The runs below search for the strain along [0001] under uniaxial stress that gives LaLuO3 (P3m1) a volume per atom of 14.23 Å³, allowing 0.01 Å³ either way. They were done with PBEsol in GPAW. The settings covered by the runs are -1, 0, +1 and +2 %. No other settings can be checked with this data.

The first setting tried is +1 %, and the result is 14.38 Å³. We know that stretching a crystal usually gives it more volume. With the value so far too high, the next run is placed at 0 %. It gives 14.31 Å³. Drawing a straight line through the last two results puts the target near -1.1 %. The closest setting that can be used is -1 %, and it gives 14.23 Å³. Since this falls within the tolerance, the search is complete.